We looked for a minimum direct gap of 1.336 eV, within 0.100 eV, among 11 crystals of space group Imm2. One candidate at a time was calculated with PBE in Quantum ESPRESSO 7.5.

Previous calculations give the volume per atom of all candidates. They are summarised in the table that follows.

| candidate | volume per atom (Å³) |
|---|---|
| AlGa2P3 | 20.89 |
| Zn3Cd4Te7 | 33.31 |
| Zn3Se2S | 22.33 |
| YAlInN3 | 12.20 |
| LaYAl2O6 | 10.77 |
| LaScAl2O6 | 10.49 |
| YScInN3 | 13.13 |
| HfAl2PbO6 | 10.88 |
| LiNO2 | 10.72 |
| Pb3SeS2 | 28.17 |
| Zn3Cd4Se7 | 26.97 |

In earlier results for crystals of space group Imm2, crystals whose volume per atom is larger mostly have a smaller minimum direct gap. We rely on this trend when selecting candidates.

We started with YScInN3, which gave 1.539 eV. With the result above the target, we turned to AlGa2P3, whose volume per atom of 20.89 Å³ is larger. It yielded 1.961 eV. Contrary to the rule of thumb, AlGa2P3 moved the result away from the target. Factors other than the volume per atom must also play a part. Since the value was above the target, we chose a crystal with a larger volume per atom. The choice was Zn3Cd4Se7, at 26.97 Å³, which gave 0.587 eV. The last two results define a straight line that reaches the target at a volume per atom of about 23.66 Å³. The nearest remaining candidate, Zn3Se2S with 22.33 Å³, gave 1.356 eV. It is therefore the crystal that was looked for. The search required four runs.